We have 11 crystals of space group Immm. We look for one with a maximum zone-centre phonon frequency without LO shift of 585 cm⁻¹, within 30 cm⁻¹. Each candidate is calculated separately with MACE-MPA-0, using MACE. Earlier calculations give the volume per atom of each candidate. They are listed below.

| candidate | volume per atom (Å³) |
|---|---|
| VW2Si6 | 13.344 |
| La2TaN3O | 14.954 |
| HfSi2GeO8 | 9.545 |
| Ce2HfO6 | 12.679 |
| Ge2PbSe3 | 25.195 |
| Y2TaN3O | 13.787 |
| Sc2TaN3O | 12.795 |
| Ir3WO8 | 11.401 |
| Au2Pt | 17.091 |
| Lu2In3N5 | 12.977 |
| La3Ge2N3O4 | 13.062 |

Earlier results for crystals of space group Immm show that those with a larger volume per atom mostly have a lower maximum zone-centre phonon frequency without LO shift. We use this to choose the next candidate.

Start with Ge2PbSe3. Its maximum zone-centre phonon frequency without LO shift is 158 cm⁻¹. This is too low. So we pick a crystal with a smaller volume per atom: Au2Pt, with 17.091 Å³. It gives 126 cm⁻¹. For Au2Pt the value moved the wrong way. The rule of thumb fails here. The volume per atom alone does not decide the result. We continue. We are too low. A crystal with a smaller volume per atom should help. HfSi2GeO8 has 9.545 Å³ and gives 901 cm⁻¹. The last two results define a straight line. On it, the target falls at a volume per atom of about 12.622 Å³. Ce2HfO6 comes closest, with 12.679 Å³, and gives 568 cm⁻¹. This crystal is the one we were looking for.